This search looked for the pressure that gave Ga3AlAs4 (Amm2) a lattice parameter c of 11.262 Å, within 0.020 Å. The lattice parameter c was calculated with PET-OMat-S, using UPET 0.3.1. Runs were possible only at the settings 0, 2, 4, 6 and 8 GPa, so the calculations were limited to these values.

At 0 GPa, the first calculation gave 11.487 Å. At this point the value was too high. From physics, pressure usually shortens the lattice parameters. Following this, 2 GPa was run next and gave 11.371 Å. A linear estimate from the last two runs put the target at about 3.9 GPa. The closest setting available was 4 GPa, and the run there gave 11.270 Å. This met the target of 11.262 Å within the tolerance, so the search was complete.